The task is to find out at which pressure the density of RuO2 (rutile) equals 7.34 g/cm³, within 0.08 g/cm³, using calculations with PBE in the unnamed plane-wave code. Only the settings -2, -1, 0, 3, 7, 15, 30, 50, 75 and 100 GPa can be used for the runs, so we have to pick from this list.

The calculation at 30 GPa comes first and gives 7.62 g/cm³. The current result is too high. We can use what we know, namely that pressure raises the density, to pick 7 GPa as the next setting. It gives 7.11 g/cm³.

The linear estimate from the last two runs is about 17.4 GPa. The closest setting we can use is 15 GPa, which gives 7.30 g/cm³. That is close enough to the target of 7.34 g/cm³, so the search stops here after three runs.

For an overview, the following table collects all the runs in the order they were carried out.

```json
[
  {"pressure (GPa)": 30, "density (g/cm³)": 7.62},
  {"pressure (GPa)": 7, "density (g/cm³)": 7.11},
  {"pressure (GPa)": 15, "density (g/cm³)": 7.30}
]
```